Goal: find the number of layers at which the band gap of WTe2 (P6_3/mmc) reaches 1.05 eV, within 0.01 eV. Calculations with MS2 in VASP answer this. Geometries come from an earlier relaxation with rev-vdW-DF2. Possible settings: 1, 2, 3 and 4 layers only.

Run one is at 4 layers and gives 0.91 eV. 3 layers comes next, because the first run, made at an extreme setting, gave too low a value and left settings on one side only. Result: 0.96 eV. Moving further in the same direction, to 2 layers, gives 1.05 eV. Target reached within the tolerance after three runs, so no further runs are needed.